A screen of crystals that contain oxygen by Young's modulus

The search covers 8 crystals that contain oxygen, looking for a Young's modulus of 247.60 GPa with a tolerance of 7.00 GPa. Each candidate is calculated separately with LDA in VASP 6.6.1.

For each candidate, the formation energy is known from earlier calculations and appears in the following table.

```
candidate          formation energy (eV/atom)
ZnCdO2 (P3m1)                           -1.41
MgO (rock salt)                         -3.13
InCuO2 (P6_3/mmc)                       -1.40
SrCaO2 (R-3m)                           -3.23
SrHf2PbO6 (Fm-3m)                       -3.34
ZrGeO4 (Cmmm)                           -2.86
NaTaSO2 (P4/mmm)                        -2.30
Bi2SeO2 (I4/mmm)                        -1.22
```

Earlier results for crystals that contain oxygen show that those with a higher formation energy mostly have a lower Young's modulus, and this guides the choice of candidates.

ZnCdO2 comes first and gives 69.64 GPa. Since the result falls short of the target, the next choice is SrCaO2, whose formation energy of -3.23 eV/atom is lower. It yields 179.21 GPa. A value that is too low calls for a lower formation energy, so SrHf2PbO6, whose formation energy is -3.34 eV/atom, is calculated next, giving 262.34 GPa. After three runs, the search stops short of its aim. The accumulated results and the guiding rule place the formation energy of the wanted crystal between -3.34 eV/atom and -3.23 eV/atom. None of the remaining candidates lies in that interval, and the nearest value obtained was 262.34 GPa, for SrHf2PbO6.